There are 13 sheets that contain hafnium to choose from. We want one with an ionisation energy of 7.88 eV, give or take 0.05 eV. We calculate one candidate at a time with PBE+D3(BJ) in GPAW.

For each candidate, the mean nearest-neighbour distance is already known from earlier calculations. The table shows these values.

| candidate | form | mean nearest-neighbour distance (Å) |
|---|---|---|
| HfSeS | 2 layers | 2.59 |
| Zr2HfSnSe8 | 2 layers | 2.67 |
| ZrHf3Se4S4 | 2 layers | 2.59 |
| HfO2 | single layer | 2.11 |
| Hf2TiSe6 | single layer | 2.60 |
| Hf3SeS5 | single layer | 2.55 |
| HfTiS4 | 2 layers | 2.45 |
| ZrHf4S10 | single layer | 2.55 |
| HfSn2SeS5 | single layer | 2.58 |
| ZrHf4Se10 | 2 layers | 2.67 |
| HfSn3S8 | 2 layers | 2.57 |
| HfSe2 | 5 layers | 2.67 |
| Hf3Se2S4 | single layer | 2.57 |

I used a trend from earlier results for sheets that contain hafnium. In these, a larger mean nearest-neighbour distance mostly comes with a lower ionisation energy.

1. Our first candidate is HfSn2SeS5, with a calculated ionisation energy of 6.12 eV.
2. The value is too low, so the next crystal needs a smaller mean nearest-neighbour distance. We try HfO2 (2.11 Å) and get 7.89 eV.

The value is close enough to 7.88 eV. This crystal is the answer.